Selecting from crystals that contain silver by minimum direct gap

Calculations with LDA in GPAW 26.7.0 were run on 15 crystals that contain silver, one at a time, to find one whose minimum direct gap reached 1.646 eV within 0.070 eV. Geometry: relaxed with PBE+D3(BJ) prior to the calculations recorded here. Candidates, with their mean atomic mass already known:

\begin{tabular}{lr}
\hline
candidate & mean atomic mass (u) \\
\hline
AgSbO2 (P4mm) & 65.4 \\
ScAgBr4 (P2/m) & 78.7 \\
LiAgAu2Br8 (P-1) & 95.7 \\
InAgCl4 (C2/m) & 60.7 \\
AgAuI2 (P3m1) & 139.7 \\
LaAgTeSe (R3m) & 113.3 \\
Ag4I3Cl (P3m1) & 106.0 \\
GaAgBr4 (C2/m) & 82.9 \\
AgSbP2Se6 (C2) & 76.5 \\
AgSbBr4 (P2/m) & 91.5 \\
AgPH2O2 (C2/m) & 28.8 \\
AgAuCl2O8 (R3m) & 42.0 \\
AgSbBr2F2 (Pmn2\_1) & 71.2 \\
LuAgH2F2 (R3m) & 53.8 \\
AgBiP2Se6 (R-3) & 85.3 \\
\hline
\end{tabular}

Previous results for crystals that contain silver had shown that the minimum direct gap was mostly smaller where the mean atomic mass was higher. This was used to pick candidates.

Started with LuAgH2F2, which gave 2.477 eV.

The last result was above the target. Next was AgSbBr4, chosen for its higher mean atomic mass of 91.5 u, and it gave 1.262 eV.

Fitting a straight line to the last two results pointed to a mean atomic mass of about 79.6 u. Next was ScAgBr4, with 78.7 u, the nearest available. Result: 1.240 eV.

ScAgBr4 went the wrong way, against the rule of thumb. The mean atomic mass evidently did not decide the result alone. Continued. To bring the value up toward the target, a lower mean atomic mass was tried: InAgCl4, at 60.7 u, which gave 1.630 eV.

Its result lay within the tolerance, so this was the crystal looked for. The search ended after four runs.